The task: find, among 9 point defects in crystals that contain tellurium, a crystal whose change in volume per atom equals 2.127 % to within 0.100 %. r2SCAN calculations in GPAW handle one candidate at a time.

The table below lists the distance to the site's neighbours for each candidate, taken from earlier calculations.

| candidate | crystal structure | defect | mean distance to neighbours (Å) |
|---|---|---|---|
| Mg2ZnCdTe4 | Cm | 25% In | 2.9471 |
| ZnTe | P6_422 | 8.33% As | 2.4388 |
| Cd4Te3Se | Amm2 | 25% Ga | 2.7347 |
| MgZnTe2 | P-4m2 | As-doped, cell of 32 atoms | 2.4931 |
| Li8TeS3 | Pm-3m | Br-doped, cell of 48 atoms | 2.7459 |
| AlCuTeS | I2_12_12_1 | Cd-doped, cell of 32 atoms | 2.6461 |
| Ga2TeSe2 | I4_1md | Sn-doped, cell of 40 atoms | 2.7864 |
| Ti4TeS3 | P-6m2 | 25% W | 2.4503 |
| CoNiTe2 | P-3m1 | 16.7% Sb | 2.6143 |

Among point defects in crystals that contain tellurium, a larger distance to the site's neighbours mostly goes with a larger change in volume per atom, according to earlier results. This guides our choice of candidates.

First we compute CoNiTe2 with 16.7% Sb and find a change in volume per atom of -0.984 %. Too low, so we turn to a larger distance to the site's neighbours and pick Mg2ZnCdTe4 with 25% In (2.9471 Å). The result is 2.268 %. That is too high, so we take a crystal with a smaller distance to the site's neighbours: Sn-doped Ga2TeSe2, with 2.7864 Å. It gives 1.277 %. We now compare the remaining candidates with the range that the search rule and the results define: a distance to the site's neighbours between 2.7864 Å and 2.9471 Å. None of them lies inside it, and the search closes here. The nearest value so far is 2.268 %, for Mg2ZnCdTe4 with 25% In.